At which biaxial strain in the (001) plane does the density of Ba2LuCu3O6 (P4/mmm) reach 6.997 g/cm³, give or take 0.010 g/cm³? Calculations with PET-MAD-S 1.6 in UPET can answer that. The choice is limited to the settings that can actually be calculated, namely -2.4, -1.6, -0.8 and 0 %.

We start at −0.8 % and get 7.064 g/cm³. With the current value too high, we can use a simple physical fact. Stretching a crystal usually lowers its density. Following this, the search moves to 0 % and obtains 6.998 g/cm³. That is within the tolerance, so the search ends here after two runs.